Suppose we need a crystal with a net spin moment per atom of 0.40 μB, within 0.01 μB, from a set of 9 crystals that contain silicon. Calculations with PBE in Quantum ESPRESSO are done for one candidate after another. The crystal structures had been relaxed beforehand with PBEsol.

For each candidate the density of states near the Fermi level is already known from earlier calculations. These values are collected below.

<table>
<tr><th>candidate</th><th>structure</th><th>DOS within 0.2 eV of the Fermi level (states/eV per atom)</th></tr>
<tr><td>La2NiSiO6</td><td>P4/mmm</td><td>0.16</td></tr>
<tr><td>La2CoSiO6</td><td>P4/mmm</td><td>0.20</td></tr>
<tr><td>La2MnSiO6</td><td>P4/mmm</td><td>0.21</td></tr>
<tr><td>La2FeSiO6</td><td>P4/mmm</td><td>0.21</td></tr>
<tr><td>FeCuSi2</td><td>Pmn2_1</td><td>0.27</td></tr>
<tr><td>Co5Si3Ge2</td><td>P4/mmm</td><td>0.61</td></tr>
<tr><td>VPt4Si3</td><td>Pm</td><td>0.57</td></tr>
<tr><td>CoPt5Si2Ge</td><td>Pm</td><td>0.51</td></tr>
<tr><td>Co3NiSiPb</td><td>P3m1</td><td>1.18</td></tr>
</table>

In earlier results for crystals that contain silicon, the density of states near the Fermi level and the net spin moment per atom mostly rise together, those with a higher density of states near the Fermi level having a larger net spin moment per atom. We follow this trend in choosing. The search opens with La2CoSiO6, whose net spin moment per atom is 0.14 μB. Being below the target, this points to a higher density of states near the Fermi level, so we try Co3NiSiPb at 1.18 states/eV per atom. It yields 0.40 μB. This is the crystal we wanted, and the search ended after two runs.